## Adjusting biaxial strain in its plane to reach a set band gap for Ga3TeSeS (single layer)

Task: find the biaxial strain in its plane at which the band gap of Ga3TeSeS (single layer) reaches 2.989 eV, within 0.030 eV. Calculations use PBE0@PBE in GPAW. All structures were first relaxed with r2SCAN and then used as input. No settings other than 0, +0.75, +1.5 and +3 % can be run.

The first run, at +0.75 %, gives 3.068 eV. Above target. A run at +3 % is added to determine the direction and returns 2.578 eV. Since the target falls between the values at +0.75 % and +3 %, +1.5 % is run next. Result: 2.902 eV. The search stops here without a result inside the tolerance. The target, 2.989 eV, falls between the values from the neighbouring settings +0.75 % and +1.5 %. Setting +0.75 % gives the closest value, 3.068 eV. By linear interpolation, the target would be reached at about +1.11 %.